The aim was to find the biaxial strain in the (001) plane for which the band gap of ZrPtGe (half-Heusler) equals 1.04 eV to within 0.01 eV. To this end, r2SCAN-L calculations were run with VASP 6.6.1. For this search, computations are limited to the settings -4.5, -3, -1.5 and 0 %.

The search was started at 0 %. The result was 1.20 eV. A value above the target was obtained in the first run, which used a setting at one end of the range. The search is therefore continued on the one remaining side, with −3 %. The result is 1.10 eV. A linear estimate from the two most recent runs gives about −4.8 %. Since −4.5 % is the nearest available setting, it was used. The result was 1.04 eV. The target of 1.04 eV is thus met within the tolerance, and the search is ended after three runs.